The aim was to find, among 10 crystals that contain iridium, one whose mean nearest-neighbour distance is 2.457 Å to within 0.009 Å. I used PBEsol in the unnamed code and calculated one candidate at a time.

The known mean atomic mass of the candidates is as follows.

```
candidate,mean atomic mass (u)
LiCoIrSi (F-43m),71.54
Al3CuIr (P3m1),67.34
Co8CuAg2Ir (Pm),78.58
IrRuSi4 (P4/mmm),67.61
Lu4Zn2CuIr (R-3m),135.80
HfMnIrGe (F-43m),124.57
Co3IrRu2 (P-3m1),95.19
CuIr (CsCl type),127.88
Mn2PtIr (C2/m),124.29
Ni3IrSi3Ge (Pm),65.65
```

Among crystals that contain iridium, earlier results show that those with a higher mean atomic mass mostly have a larger mean nearest-neighbour distance. I used this to guide the choice. My first calculation was for Co3IrRu2. The result is 2.509 Å. Since the result is too high, the next candidate has a lower mean atomic mass. I chose LiCoIrSi (71.54 u), which gives 2.425 Å. The linear estimate from the last two results is a mean atomic mass of about 80.55 u. Among the remaining crystals, Co8CuAg2Ir with 78.58 u is nearest, and its result is 2.459 Å. This meets the target: Co8CuAg2Ir gives 2.459 Å, after three runs in all.